Which pressure gives the wanted lattice parameter b for AgIrW2 (Pmm2)

Target: a lattice parameter b of 4.5120 Å for AgIrW2 (Pmm2), within 0.0030 Å. I vary the pressure and calculate with MACE-MPA-0, using MACE. Runs are possible at 0, 3, 6 and 12 GPa only.

The first run, at 0 GPa, gives 4.5414 Å.

So far the result is too high. I know that pressure usually shortens the lattice parameters. That points to 6 GPa, and there I got 4.5131 Å.

That meets the target of 4.5120 Å, and I end the search.